# Screening crystals of two elements for a chosen mean nearest-neighbour distance

Runs with r2SCAN in VASP are used to find a crystal with a mean nearest-neighbour distance of 2.1503 Å, within 0.0200 Å. There are 11 crystals of two elements to choose from, and they are calculated one at a time. The candidates and their known mean atomic mass are listed below.

```
candidate	structure	mean atomic mass (u)
OsAs2	Pnnm	113.4
CoRh	P-3m1	80.9
NbAl	Cmme	59.9
SiSn3	P3m1	96.1
ZrO	P-62m	53.6
AlN	R3m	20.5
NiCu2	Immm	61.9
YB2	P6/mmm	36.8
YbTe	rock salt	150.3
Cu7Ir	P4/mmm	79.6
Re3Pb	P4mm	191.5
```

For crystals of two elements, earlier results link mean atomic mass and mean nearest-neighbour distance. A higher value of one mostly comes with a higher value of the other. The choice of candidates follows this. The first run is for NiCu2. It gives 2.4882 Å. This result is too high. A crystal with a lower mean atomic mass is therefore next. This is AlN, with a mean atomic mass of 20.5 u. It gives 1.8888 Å. A straight line through the last two results puts the target at a mean atomic mass of about 38.6 u. Among the remaining candidates, YB2 comes nearest, at 36.8 u. It gives 2.1749 Å. The mean atomic mass of the wanted crystal is expected between 20.5 u and 36.8 u. This follows from the results so far and the rule used in the search. No untried candidate falls between these values. The search closes after three runs. The nearest result is that of YB2, at 2.1749 Å.